## Hunting for a particular mean nearest-neighbour distance among crystals of space group I4/mmm

Calculations with LDA in VASP 6.6.1, made one candidate at a time, are used to find which of 17 crystals of space group I4/mmm reaches a mean nearest-neighbour distance of 2.27 Å, within 0.03 Å.

The table below gives the mean atomic mass, already known, for each of the candidates.

```
candidate      mean atomic mass (u)
YAl3N4                         28.2
Hf4TaC5                        95.5
NbAs2                          80.9
MoSi2                          50.7
TaGe3                          99.7
Al2GaN3                        27.6
LuNi2B2C                       54.3
Ti2MoCN2                       38.6
Zr2HfN3                        67.2
PtRh3                         126.0
Sc3In2N5                       43.5
NbGe2                          79.4
In8CoCuPd2                    104.5
Ba2TiO4                        55.2
Ba4Sc2TaNbO12                  55.3
ZrTa2C3                        81.5
In4Pd3                        111.2
```

Earlier results for crystals of space group I4/mmm show that those with a higher mean atomic mass mostly have a larger mean nearest-neighbour distance as well, which helps to guide the choice.

1. The search opens with ZrTa2C3, and the result is 2.22 Å.
2. Since the value is below the target, a crystal with a higher mean atomic mass comes next. TaGe3, whose mean atomic mass is 99.7 u, yields 2.71 Å.
3. The last result is too high. Going to a lower mean atomic mass means Hf4TaC5, with 95.5 u, and its result is 2.25 Å.

This is the crystal being sought, so the search ends here.